**GaP (zinc blende): setting the band gap by adjusting the volume per atom**

The question was at which volume per atom the band gap of GaP (zinc blende) reaches 2.36 eV, to within 0.01 eV. I've tried to answer it with r2SCANh calculations in VASP. The calculations can only be run at 19.026, 19.836, 20.244, 20.645 and 21.05 Å³.

A first calculation at 19.026 Å³ came out at 2.27 eV.
The opening run took the setting at one limit of the range and fell short. Every remaining candidate therefore lay on one side, and 20.244 Å³ came next, giving 2.39 eV.
Fitting a straight line to the last two runs points to about 19.94 Å³. The run at 19.836 Å³, as close to that as the settings allow, gave 2.36 eV.
This meets the target of 2.36 eV. The answer is therefore 19.836 Å³, with 2.36 eV, found in three runs.